Which of 11 films with (11-20) faces that contain sulfur has an electron affinity of 3.2 eV, within 0.1 eV? To find out, the electron affinity is calculated with r2SCAN in the unnamed code, one candidate at a time. The table shows the band gap for every candidate, taken from earlier calculations.

| candidate | crystal structure | film | band gap (eV) |
|---|---|---|---|
| LiCuS(11-20) | P6_3/mmc | 5.8 Å | 2.288 |
| Zn7Al7Sb2P5S7(11-20) | – | 13 Å, Sb at the surface | 1.907 |
| CuInS2(11-20) | P6_3/mmc | 9.8 Å | 1.318 |
| In2S3(11-20) | R-3c | 13.1 Å | 0.838 |
| Zn6Cd2SeS7(11-20) | – | 8 Å, Se at the surface | 2.736 |
| Mg2Hg2SeS3(11-20) | R3m | 6.3 Å | 2.069 |
| Hg5Te2S3(11-20) | R3m | 4.4 Å | 1.631 |
| ZnBe3Te2S2(11-20) | R3m | 9.6 Å | 2.176 |
| NaCrS2(11-20) | R-3m | 5.3 Å | 0.166 |
| Mg4Se3S(11-20) | P-6m2 | 6.7 Å | 2.955 |
| Pb5Te2Se2S(11-20) | R3m | 4.4 Å | 1.774 |

Among films with (11-20) faces that contain sulfur, a larger band gap has mostly gone with a smaller electron affinity in earlier results, and the search uses this to pick candidates. First up is ZnBe3Te2S2(11-20), which gives 3.4 eV. The result lies above the target. We move to a crystal with a larger band gap, LiCuS(11-20) (2.288 eV), and get 3.1 eV. This is the crystal the search was looking for, found after two runs.